## Search among films that contain aluminium for a given electron affinity

The task is to find, among 8 films that contain aluminium, one with an electron affinity of 4.05 eV to within 0.02 eV. Candidates are calculated one by one with r2SCAN in the unnamed plane-wave code. The geometries were taken from an earlier relaxation with PBE.

Earlier calculations give the band gap of every candidate, as set out in the following table.

| candidate | crystal structure | film | band gap (eV) |
|---|---|---|---|
| Al2Ga3SbAs4(010) | Imm2 | 4.1 Å | 1.42 |
| Al2O3(100) | Pbcn | 14.2 Å | 4.74 |
| Al3InSb2P2(010) | Cm | 8.4 Å | 1.38 |
| Al5P3N2(11-20) | R3m | 3.6 Å | 2.34 |
| Al4SiC2(11-20) | R-3m | 7.1 Å | 0.48 |
| AlIn2As2N(100) | Imm2 | 3.8 Å | 0.99 |
| Al2Ga2SbAs3(11-20) | R3m | 4.1 Å | 1.97 |
| TaAlN2O(010) | Cc | 9.2 Å | 1.76 |

In earlier results for films that contain aluminium, those with a larger band gap have mostly shown a smaller electron affinity. The search makes use of this.

The search begins with Al2Ga3SbAs4(010), which gives 3.76 eV.

The result falls short of the target. The next candidate is therefore Al3InSb2P2(010), whose band gap is smaller at 1.38 eV, and it yields 4.05 eV.

The result falls within the tolerance of the target, so this is the crystal being sought.